Finding the share of Zn replaced by Cd at which MgZnTe2 (P3m1) has the desired lattice parameter a

The task is to find the share of Zn replaced by Cd that gives MgZnTe2 (P3m1) a lattice parameter a of 4.652 Å within 0.009 Å. Each run is a PET-OMat-S calculation in UPET. The set of possible settings is fixed: 0, 33.3, 66.7 and 100 %.

The first run is at 0 % and gives 4.476 Å. The first result, taken at the outermost setting, was under the target. The search can only move one way from there, so 66.7 % followed, giving 4.592 Å. The last step helped but did not go far enough. At 100 %, further in the same direction, the result is 4.648 Å. That result is within the tolerance of the target, which ends the search.